## Matching a wanted volume per atom within a set of crystals that contain nickel

The aim is to find, among 11 crystals that contain nickel, a crystal whose volume per atom is 15.83 Å³ to within 0.20 Å³. Candidates are calculated one after another using r2SCAN in the unnamed code.

Known values of mean atomic mass for the candidates are listed in the following table.

```
candidate      structure  mean atomic mass (u)
Ni4Si3Ge            P2_1                  49.0
Al2NiRh             C2/m                  53.9
LuNiBC            P4/nmm                  64.1
Al3Ni2Au3           P4mm                  98.7
NiAgAu2            F-43m                 140.1
NiRuSi2             P4mm                  54.0
NiAuPd4Sn2          Pmmm                 114.8
Al8Ni2CuAgPt4       Imm2                  80.3
NiAsP             Pca2_1                  54.9
Ni7PdSi4Ge4           Pm                  57.5
MnFe2Co2Ni7         P2/m                  57.9
```

For crystals that contain nickel, previous results indicate that the volume per atom is mostly larger where the mean atomic mass is higher. The choice of candidates is guided accordingly.

1. The first candidate is MnFe2Co2Ni7, with a volume per atom of 10.98 Å³.
2. Since the value falls short of the target, the next candidate has a higher mean atomic mass. This is NiAgAu2 (140.1 u), which yields 15.82 Å³.

This crystal therefore meets the requirement, and the search concludes after two runs.